# Finding the strain along [100] under uniaxial stress at which Ga5InN6 (Cm) reaches a given minimum direct gap

The task is to determine at which strain along [100] under uniaxial stress the minimum direct gap of Ga5InN6 (Cm) comes to 2.935 eV within 0.010 eV. Each run is a PBE0@PBE calculation in GPAW 26.7.0. Before these calculations, the structures were relaxed with PBEsol, a different method. Only the settings 0, +1, +2 and +3 % are open to calculation, so the search proceeds over this list alone.

Starting at 0 %, we find 3.103 eV.

The first run sat at the very edge of the available settings, and its value came out too high. That leaves only one direction in which to move, so the next run uses +2 %. The result is 2.973 eV.

A straight line through the last two runs reaches the target at about +2.6 %. The nearest available setting is +3 %, and it gives 2.901 eV.

The settings +2 % and +3 % are neighbours among those available, and the target of 2.935 eV lies between their results, yet neither result falls within the tolerance. The closer of the two is +3 %, with 2.901 eV. A straight line drawn between the two results would reach the target at about +2.5 %.